Screening films that contain oxygen by band gap

Question: which of 9 films that contain oxygen has a band gap of 2.6 eV, within 0.2 eV? The band gap is calculated one candidate at a time with r2SCAN in VASP.

From earlier calculations, the mean nearest-neighbour distance of each candidate is known:

```
candidate      crystal structure    film  mean nearest-neighbour distance (Å)
LiScO2(001)             P4_12_12   9.9 Å                               1.9285
InAgO2(10-10)               R-3m   3.8 Å                               2.0574
MgSiO3(001)                 C2/c   4.9 Å                               1.6896
Ba2IrO4(001)              I4/mmm   6.6 Å                               2.2471
TaNO(001)                 P2_1/c   7.7 Å                               1.9440
ScTaO4(100)                I-4m2   7.8 Å                               1.9427
MgZnO2(010)               Pmc2_1  16.8 Å                               1.9415
Li2SO4(001)               P2_1/c   7.9 Å                               1.5906
BaO2(110)                 I4/mmm  16.0 Å                               1.8892
```

Earlier results for films that contain oxygen show that those with a larger mean nearest-neighbour distance mostly have a smaller band gap. This guides the choice of the next candidate.

The first candidate is InAgO2(10-10). Its band gap comes out as 0.0 eV.

Too low. BaO2(110), whose mean nearest-neighbour distance is 1.8892 Å, is smaller in mean nearest-neighbour distance and gives 2.7 eV.

That is within the tolerance around the target of 2.6 eV, so this crystal is the answer. The search took two runs.